### Screening crystals of four elements for a target maximum zone-centre phonon frequency without LO shift

Among 16 crystals of four elements, a crystal with a maximum zone-centre phonon frequency without LO shift of 175 cm⁻¹, within 30 cm⁻¹, is sought. Each candidate is calculated in turn with SevenNet-0 using SevenNet.

For each candidate, the bulk modulus from previous calculations is given in the table below.

```
candidate	structure	bulk modulus (GPa)
Ti6TaVC4	Cm	134.4
NaLaTi2O6	Fm-3m	176.4
Zn4SiSnO8	C2/m	156.3
BaSrRu2O6	Fm-3m	142.3
Ga4InSb2P3	Cm	51.6
LiHf2InO6	R3	107.1
Zn2Hg2Te3Se	Pm	40.3
Li2Zn2PN	R3m	70.2
Al2Ga2SiO8	C2/m	171.1
SiGeSn2O8	I-4	179.7
LiScBi2O7	C2	73.9
CaHgC2O6	R-3	76.2
Li2IrOsO6	R-3	132.6
CaHfO2F2	R3m	128.8
ZrTaVN3	P-6	239.8
In2NiAgPd	P3m1	92.8
```

As a guide, earlier data on crystals of four elements show that the maximum zone-centre phonon frequency without LO shift is mostly higher for those whose bulk modulus is higher.

The first candidate is LiScBi2O7, with a calculated maximum zone-centre phonon frequency without LO shift of 604 cm⁻¹. With the result too high, the search turns to a lower bulk modulus. Zn2Hg2Te3Se, with 40.3 GPa, gives 162 cm⁻¹. This crystal therefore meets the criterion, and the search stops after two runs.